Which of 10 crystals of three elements has a band gap of 5.438 eV, within 0.200 eV? We calculate the band gap of one candidate at a time with PBE+D3(BJ) in GPAW. The atomic positions and cell shapes are relaxed beforehand with PBE. The search can draw on the mean atomic mass, known for all candidates and listed below.

```
candidate          mean atomic mass (u)
ZnHg2Te3 (Imm2)                  141.56
Cd4SeS3 (Amm2)                    78.10
Al2SbAs (Pca2_1)                  62.66
Ga5InN6 (R3)                      45.62
SnSiO4 (C2)                       35.13
RbClO3 (R3m)                      33.78
Ba3La2Bi3 (P-4m2)                164.59
SrAl2S4 (Cccm)                    38.55
Li6Br3N (C2/m)                    29.54
BaPbO3 (Imma)                     78.51
```

Among crystals of three elements, a higher mean atomic mass mostly goes with a smaller band gap, according to earlier results. The search uses this to pick its next candidate.

1. The first candidate is SrAl2S4, and its band gap comes out at 3.887 eV.
2. That is too low, so we pick a crystal with a lower mean atomic mass: RbClO3, with 33.78 u. It gives 5.468 eV.

With that, the search finds its crystal and ends.